Finding a crystal with a given minimum direct gap among crystals of two elements

Here is our question. Which of 9 crystals of two elements has a minimum direct gap of 6.2 eV, within 0.2 eV? We calculate the minimum direct gap for one candidate at a time, using G0W0@PBE in ABINIT 10.8.3. The crystal structures were relaxed before these calculations. This was done with another method, LDA. The table below lists the mean atomic mass of every candidate. These values are already known.

| candidate | mean atomic mass (u) |
|---|---|
| MgO (rock salt) | 20.2 |
| CdF2 (fluorite) | 50.1 |
| SnO2 (rutile) | 50.2 |
| SiO2 (Fd-3m) | 20.0 |
| TiO2 (P4_2/nmc) | 26.6 |
| ZnO (wurtzite) | 40.7 |
| AlAs (wurtzite) | 51.0 |
| CaO (rock salt) | 28.0 |
| SrO (rock salt) | 51.8 |

Here is a useful pattern from earlier results. Among crystals of two elements, the minimum direct gap is mostly smaller when the mean atomic mass is higher. This guides the search. We start with SnO2. The calculation gives 2.8 eV. This result is too low. So we pick a crystal with a lower mean atomic mass. We choose CaO, whose mean atomic mass is 28.0 u. It gives 6.3 eV. This crystal is the one we wanted. The search ends after two runs.